I need the biaxial strain in the (0001) plane at which Zn2CdHgS4 (P3m1) has a density of 5.296 g/cm³, with a tolerance of 0.010 g/cm³. To find it I ran MACE-MPA-0 calculations in MACE 0.3.16 at several settings. My runs are limited to -3, -2, -1 and 0 %.

A first calculation at 0 % yields 5.093 g/cm³. The value so far is too low. Since stretching a crystal usually lowers its density, I moved to -2 %, which gave 5.230 g/cm³.

A linear estimate from the last two points puts the target near -3.0 %. I ran the closest setting, -3 %, and got 5.301 g/cm³. This value is acceptable, and I stopped the search.